The question is which of 11 crystals of space group R-3m has a Sommerfeld coefficient of 3.8 mJ/(K²·mol of atoms), within 0.1 mJ/(K²·mol of atoms). It is answered by calculating the Sommerfeld coefficient of the candidates one by one, with PBEsol+DMFT in w2dynamics. The structures were not relaxed in these calculations. They had already been relaxed with r2SCAN. The calculations assume a paramagnet at 600 K.

Earlier calculations have provided the quasiparticle mass enhancement of all candidates. They are collected in the following table.

| candidate | mass enhancement |
|---|---|
| CuPtO2 | 1.91 |
| TiPt | 1.19 |
| RhIr | 1.10 |
| Zr2Mo2C3N | 1.14 |
| CrB3 | 1.16 |
| Pd | 1.30 |
| IrRu | 1.13 |
| Hf2Al3Ni | 1.06 |
| MoB3 | 1.04 |
| NbIn | 1.13 |
| AlGaRh2 | 1.08 |

Among crystals of space group R-3m, a larger quasiparticle mass enhancement has mostly been found together with a larger Sommerfeld coefficient in earlier results. The search is guided by this rule. First, AlGaRh2 is calculated, and a value of 0.7 mJ/(K²·mol of atoms) is found. The result lies below the target. For this reason TiPt is taken next, as its quasiparticle mass enhancement is larger (1.19). A value of 3.8 mJ/(K²·mol of atoms) is obtained. With this crystal the target is reached, so no further candidates need to be calculated.